The question was which of 12 crystals of three elements had a Young's modulus of 108.2 GPa, within 7.0 GPa. The Young's modulus was calculated for one candidate at a time with PET-OMAD-S in UPET. The mean nearest-neighbour distance of each candidate, known from earlier calculations, was as follows.

| candidate | structure | mean nearest-neighbour distance (Å) |
|---|---|---|
| K6ICl5 | Cmmm | 3.12 |
| MgZn3O4 | Cm | 1.97 |
| InAsO4 | I4_1/a | 1.82 |
| Ti3VSi8 | Pmm2 | 2.47 |
| SiGeSn2 | P2/c | 2.56 |
| Nb5VAs2 | P-4m2 | 2.58 |
| Hf4C3N | Cmmm | 2.29 |
| TaSbO5 | Cmmm | 1.90 |
| SrZn2P2 | P-3m1 | 2.55 |
| ScCdGe | P6_3mc | 2.75 |
| Sr4Te3Se | Pm-3m | 3.25 |
| AlGaSe3 | R3c | 2.52 |

Among crystals of three elements, a larger mean nearest-neighbour distance had mostly gone with a lower Young's modulus in earlier results. The choice was guided by this.

First, ScCdGe was taken, giving a Young's modulus of 61.7 GPa. The result was too low, so a crystal with a smaller mean nearest-neighbour distance was taken next: SrZn2P2, whose mean nearest-neighbour distance is 2.55 Å. It gave 110.3 GPa. The target was reached by SrZn2P2, at 110.3 GPa.